Using VASP 6.6.1 with PBEsol, we searched for the pressure that brought the transverse speed of sound of SiO2 (P4_12_12) to 3.811 km/s, within a tolerance of 0.020 km/s. Only the settings 0, 1.5, 3 and 6 GPa were available for the calculations.

The search began at 0 GPa, which gave 4.226 km/s.

With the first result too high at an end of the available range, all remaining candidates lay on a single side. 1.5 GPa was tried next and gave 3.940 km/s.

Continuing in the same direction beyond the last setting, a run at 6 GPa gave 3.744 km/s.

The results at 1.5 GPa and 6 GPa bracketed the target. A run at 3 GPa, within this interval, gave 3.820 km/s.

This met the target of 3.811 km/s within the tolerance, completing the search after four runs.